### Finding the strain along [110] under uniaxial stress that gives Ba2ZrTiO6 (P4/mmm) a target volume per atom

Search over strain along [110] under uniaxial stress for Ba2ZrTiO6 (P4/mmm), target volume per atom 14.210 Å³ within 0.010 Å³, using SevenNet-l3i5 in SevenNet 0.13.0. Only -1.6, -0.8, 0, +0.8 and +1.6 % are available as settings.

At 0 % the result is 14.325 Å³. Value too high. Because stretching a crystal usually gives it more volume, the search moves to -0.8 %. Result: 14.268 Å³.

A straight line through the last two results points to about -1.61 %. -1.6 % is the nearest setting and gives 14.212 Å³. This lies within tolerance. No further runs are needed.